The question addressed here is which strain along [0001] under uniaxial stress gives AlGa2As2P (P3m1) a transverse strain of 0.304 %, to within 0.050 %. Runs are carried out with GFN1-xTB in tblite. Only the settings -2.4, -1.2, +1.2 and +2.4 % are available for these runs.

Starting at +1.2 % yields -0.233 %. The value so far is too low. Since a crystal that is stretched in one direction usually shrinks across it, the next setting lies on the side this indicates, and -2.4 % gives 0.575 %. A straight line through the last two runs reaches the target at about -1.2 %. The nearest available setting is -1.2 %, which gives 0.286 %. This falls within tolerance, so the search is complete after three runs.

The table below gives each of the runs described above, in the order in which they were completed.

```
strain (%)  transverse strain (%)
1.2                        -0.233
-2.4                        0.575
-1.2                        0.286
```